**Screening films that contain titanium by electron affinity**

Among 15 films that contain titanium, the aim is one with an electron affinity of 2.799 eV, within 0.090 eV. Candidates are calculated one after another with PBE in CP2K. The structures used here were relaxed beforehand with PBEsol.

Previous calculations provide the band gap for all candidates, as follows:

```
candidate	crystal structure	film	band gap (eV)
TiWO4(001)	P2_1/c	9.8 Å	0.2
ZrTiS4(010)	P2_1/m	7.3 Å	1.0
Ti2N2O(110)	Cmc2_1	10.3 Å	2.1
TiSiN2O(010)	Cc	11.6 Å	1.8
TiSnO4(100)	I-4m2	7.7 Å	2.6
Cs2TiBr2Cl4(110)	Imm2	6.0 Å	1.9
TiSiC2(10-10)	P6_3mc	8.4 Å	0.6
HfTiO4(001)	P2/c	7.6 Å	2.3
Sc2TiSiO7(010)	Cm	8.7 Å	3.9
BaSrTiO4(100)	I4mm	7.9 Å	2.4
TiO2(001)	I4_1/amd	14.3 Å	1.4
TiAg4S4(100)	I-42m	11.8 Å	0.9
MgTi2O5(001)	Cmcm	5.0 Å	2.7
KLaTi2O6(100)	I-42m	8.2 Å	2.3
La2MgTiO6(010)	P2_1/c	8.4 Å	3.1
```

Earlier results for films that contain titanium point to a rule that holds for most of them: a larger band gap goes with a smaller electron affinity. The candidates were picked on that basis.

The search begins with TiWO4(001), whose electron affinity is 4.598 eV.

Above the target. TiSiN2O(010) has a larger band gap, 1.8 eV, and gives 3.402 eV.

The linear estimate from the last two results is a band gap of about 2.6 eV. The closest remaining candidate is TiSnO4(100), at 2.6 eV, giving 4.458 eV.

Against the rule of thumb, TiSnO4(100) moved the value away from the target. The band gap evidently does not decide alone. I continued from there. Since the value is too high, the next choice is Sc2TiSiO7(010), whose band gap is larger at 3.9 eV. The result is 2.472 eV.

The value is too low, so a smaller band gap is needed. La2MgTiO6(010), at 3.1 eV, gives 2.754 eV.

This is the crystal I was looking for, so the search ends here.